The question here is at which biaxial strain in the (0001) plane the volume per atom of Ti3Ta3Cu2Ru4 (P-3m1) reaches 14.99 Å³, to within 0.04 Å³. We answer it with PBE calculations in the unnamed plane-wave code. Runs were not possible at arbitrary settings. We could use -2.4, -1.2, 0, +1.2 and +2.4 % and no others.

To start, we try 0 %, which gives 15.20 Å³. The result so far is too high. Since stretching a crystal usually gives it more volume, the next setting should lie on the side that corrects this, so we ran -2.4 %, which gave 14.83 Å³.

Assuming the result changes linearly through the last two runs, the target lies at about -1.4 %. Using the nearest possible setting, -1.2 %, we obtain 15.01 Å³. The value is within the tolerance, which completes the search after three runs.